Using SIESTA with PBEsol+D3, we search for the pressure at which the effective hole mass of MgSnO2 (P4mm) equals 0.846 mₑ within 0.005 mₑ. The set of available settings is limited to 0, 2, 4 and 6 GPa.

At 0 GPa, the first calculation gives 0.936 mₑ. At the extreme setting the value is too high. With no setting further out to try, the search has to continue on the opposite side, and 2 GPa is the next candidate. Its result is 0.856 mₑ. We are getting closer but have not yet reached the target. A run further on, at 6 GPa, gives 0.814 mₑ. The target lies between the results at 2 GPa and 6 GPa, so the next run is at 4 GPa, between the two. It gives 0.844 mₑ. The target of 0.846 mₑ is met within the tolerance, and the search ends here.